To find a crystal among 11 crystals of space group I-4m2 whose electronic permittivity is 7.0, within 0.1, we run r2SCAN calculations in the unnamed code for one candidate at a time. We begin from the minimum direct gap of each candidate, known from earlier calculations and shown in the table below.

\begin{tabular}{lr}
\hline
candidate & minimum direct gap (eV) \\
\hline
LuNbSiGeO8 & 3.48 \\
MgCd2Se2S & 1.85 \\
TiSnO4 & 3.13 \\
AlGa2N3 & 2.93 \\
Hf2SiGeO8 & 5.69 \\
TiSiO4 & 2.82 \\
Si4SnC5 & 1.57 \\
SiGeSn2O8 & 2.52 \\
Li2MgZrO4 & 3.87 \\
LuScAs2O8 & 4.67 \\
TiGeO4 & 3.06 \\
\hline
\end{tabular}

For crystals of space group I-4m2, a larger minimum direct gap mostly goes with a lower electronic permittivity, as earlier results show. We use this to choose among the candidates. Starting with TiGeO4, we obtain 4.9. The value lies below the target, so the next candidate should have a smaller minimum direct gap. We choose Si4SnC5 (1.57 eV) and obtain 7.0. This crystal is the one we were looking for, found after two runs.